# ZnCdSeS (P3m1): solving for the biaxial strain in the (0001) plane that yields a given volume per atom

This search looks for the biaxial strain in the (0001) plane that brings the volume per atom of ZnCdSeS (P3m1) to 23.336 Å³ within 0.030 Å³, using VASP with PBEsol. Calculations are possible at -0.75, 0, +0.75 and +1.5 %, and at no other settings.

Running at +0.75 % first, we obtain 23.762 Å³.

The current result is too high. It is known that stretching a crystal usually gives it more volume, so the search continues with -0.75 %. This gives 23.318 Å³.

That is close enough to 23.336 Å³, and the search ends after two runs.

Interpolated between runs, the setting for exactly 23.336 Å³ comes to about -0.689 %.